**A worked search: minimum direct gap across crystals that contain phosphorus**

Here we search among crystals. There are 10 crystals that contain phosphorus to choose from. We want a minimum direct gap of 2.973 eV (within 0.050 eV). Each calculation uses PySCF with PBEsol0 and covers one candidate. A note on structures. These were relaxed with PBE before the calculations here.

The table below lists the mean atomic mass of each candidate. These values are already known.

```json
[
  {"candidate": "Al2AsP", "structure": "P-4m2", "mean atomic mass (u)": 40},
  {"candidate": "GaP", "structure": "zinc blende", "mean atomic mass (u)": 50},
  {"candidate": "In4SbAsP2", "structure": "Pmm2", "mean atomic mass (u)": 90},
  {"candidate": "Al3As2P", "structure": "Imm2", "mean atomic mass (u)": 44},
  {"candidate": "Al3SbAsP", "structure": "P3m1", "mean atomic mass (u)": 51},
  {"candidate": "Al2PN", "structure": "Pmc2_1", "mean atomic mass (u)": 25},
  {"candidate": "Al2GaP3", "structure": "P3m1", "mean atomic mass (u)": 36},
  {"candidate": "Al4As3P", "structure": "Amm2", "mean atomic mass (u)": 45},
  {"candidate": "Al3InP4", "structure": "P3m1", "mean atomic mass (u)": 40},
  {"candidate": "InP", "structure": "zinc blende", "mean atomic mass (u)": 73}
]
```

Here a rule from crystals that contain phosphorus helps. As the mean atomic mass goes up, the minimum direct gap mostly goes down in these crystals. We choose accordingly. We begin with Al3InP4. Its calculated minimum direct gap is 3.061 eV. Too high, so the next pick has a higher mean atomic mass. That is Al3As2P, at 44 u, and it comes out at 3.009 eV. This crystal is the one we were looking for.